Calculations with r2SCAN in VASP 6.6.1 were used to find the share of Sb replaced by As at which AlGa2InSb4 (Cm) attains a lattice parameter c of 7.2987 Å, within 0.0300 Å. No settings other than 0, 25, 50, 75 and 100 % can be used in the calculations.

The search was begun at 75 %, where 7.2266 Å was obtained. As the value was too low and the direction of change was not yet known, a second run was made at 100 %. It gave 7.0892 Å.

The direction proved wrong, and a run on the opposite side at 25 % gave 7.5094 Å. Since the target falls between the values obtained at 25 % and 75 %, the next run was placed at 50 %, giving 7.3639 Å. No setting was found to meet the target. Results for 50 % and 75 %, which are adjacent among the available settings, enclose 7.2987 Å, yet both lie outside the tolerance. Linear interpolation places the target near 62 %. The closest result, 7.3639 Å, was obtained for 50 %.